# Screening crystals that contain oxygen by band gap

One candidate at a time, calculations with LAK in VASP 6.6.1 determine the band gap until one of 13 crystals that contain oxygen gives 3.0 eV within 0.1 eV. Each candidate already has a calculated formation energy from earlier work, listed here:

\begin{tabular}{lr}
\hline
candidate & formation energy (eV/atom) \\
\hline
ScNbPb2O6 (Amm2) & -2.610 \\
TiSnPb2O6 (P4/mmm) & -2.189 \\
SnPbB2O6 (R-3) & -2.281 \\
BaHf2SnO6 (P4/mmm) & -3.226 \\
SnSiO4 (P-42\_1m) & -2.318 \\
Na2PtO6 (R-3) & -0.807 \\
BaSrZrHfO6 (F-43m) & -3.695 \\
Sr2TaBiO6 (R-3) & -2.825 \\
Hf3TiO8 (C222) & -3.802 \\
SnSiO4 (Cmmm) & -2.268 \\
Ga2O3 (R3m) & -2.118 \\
La2ScAlO6 (P4/mmm) & -3.674 \\
Sc2Sn2O7 (C2/m) & -2.705 \\
\hline
\end{tabular}

The search relies on a trend from earlier results for crystals that contain oxygen: where the formation energy is higher, the band gap is mostly smaller. Sc2Sn2O7 comes first and gives 3.6 eV. That is too high, so the next candidate has a higher formation energy: Ga2O3, with a formation energy of −2.118 eV/atom. It gives 2.7 eV. A straight line through the last two results reaches the target at a formation energy near −2.314 eV/atom. Nearest among those left is SnSiO4 (P-42_1m) (−2.318 eV/atom), with a result of 3.1 eV. With this match, the search concludes after three runs.